Using UPET with PET-OMAD-S, I looked for the pressure at which the volume per atom of Sc2ZrPbO6 (R32) came to 11.53 Å³, allowing a deviation of 0.06 Å³. The calculations could only be run at 0, 4, 8, 12 and 16 GPa.

My first run was at 4 GPa. It gave 12.29 Å³. With the result too high, I used the fact that pressure lowers the volume per atom to pick the side of the next step. 8 GPa gave 11.99 Å³. The last two runs, joined by a straight line, pointed to about 14.1 GPa. The closest setting I could use was 16 GPa, and it gave 11.49 Å³. The result was within the tolerance, which ended the search after three runs.